# Crystals that contain tungsten screened for a given density of states near the Fermi level

This search went through 9 crystals that contain tungsten to find one with a density of states near the Fermi level of 0.29 states/eV per atom, within 0.03 states/eV per atom, with the density of states near the Fermi level obtained for each candidate in turn from PBEsol calculations in the unnamed code.

For each candidate, the mean nearest-neighbour distance was available from previous calculations. These values are listed here.

| candidate | mean nearest-neighbour distance (Å) |
|---|---|
| HfTa2CrW2 (C2/m) | 2.6991 |
| TiW (Cmmm) | 2.7057 |
| TiWC (R3m) | 2.0918 |
| HfWSnC (R3m) | 2.3569 |
| RuW3 (Cu3Au type) | 2.7824 |
| Rh2W (Cmcm) | 2.6667 |
| W2Mo (I4/mmm) | 2.7235 |
| W2P3 (P-6m2) | 2.3220 |
| RuW (Pmma) | 2.6734 |

Among crystals that contain tungsten, earlier results indicated that the density of states near the Fermi level was mostly higher where the mean nearest-neighbour distance was larger. The search was guided by this.

1. First, RuW was calculated, giving a density of states near the Fermi level of 1.04 states/eV per atom.
2. Because the last result was too high, W2P3, with a smaller mean nearest-neighbour distance of 2.3220 Å, was calculated next and gave 0.24 states/eV per atom.
3. A linear estimate based on the last two results gave a mean nearest-neighbour distance of about 2.3440 Å. HfWSnC, with 2.3569 Å, came nearest of the candidates left and gave 0.50 states/eV per atom.

After three runs, the search was stopped. The results and the search rule placed the mean nearest-neighbour distance of the wanted crystal between 2.3220 Å and 2.3569 Å, and no remaining candidate had a value there. Of the crystals computed, W2P3 came closest, with 0.24 states/eV per atom against the target of 0.29 states/eV per atom.